Which of 12 crystals that contain antimony has a Young's modulus of 70.9 GPa, within 2.0 GPa? To answer this, the candidates are calculated one at a time with PET-MAD-S 1.6 in UPET.

Earlier calculations give the mean nearest-neighbour distance for every candidate. They are listed below.

```
candidate     structure  mean nearest-neighbour distance (Å)
Al2InSb3           P3m1                                 2.69
Al3In3Sb4P2        P3m1                                 2.57
Zn2Sn2SbAsP2         P1                                 2.46
GaIn2Sb2P            Cm                                 2.54
B5SbAsP3            R3m                                 2.00
AlGa4Sb5          I-4m2                                 2.66
In5Sb2As2P          R3m                                 2.66
AlGa2SbAs2        I-4m2                                 2.50
Ca3Ag3SbP2        P-62m                                 2.83
Al3B2Sb3As2         R3m                                 2.37
Ga6Sb3AsP2         P3m1                                 2.48
AlGaIn2Sb4         P3m1                                 2.72
```

Among crystals that contain antimony, the mean nearest-neighbour distance and the Young's modulus mostly move in opposite directions. So a larger mean nearest-neighbour distance points to a lower Young's modulus. This guides the next choice.

The search begins with AlGaIn2Sb4, which gives 61.3 GPa.

The value is too low. So the search moves to a smaller mean nearest-neighbour distance. The next candidate is AlGa4Sb5 (2.66 Å), which gives 69.6 GPa.

AlGa4Sb5 meets the target of 70.9 GPa with 69.6 GPa. The search took two runs.